# Finding the pressure that sets the mean nearest-neighbour distance of NiGe (Pnma)

Which pressure brings the mean nearest-neighbour distance of NiGe (Pnma) to 2.3167 Å within 0.0010 Å? Runs with PET-OMAD-S in UPET answer this. We can only run the calculations at 0, 3, 6 and 9 GPa.

Starting at 0 GPa yields 2.3270 Å.
Because pressure usually brings the atoms closer together, a result that is too high calls for a move toward 3 GPa. That run gives 2.3163 Å.
That matches 2.3167 Å within the tolerance, and the search is done.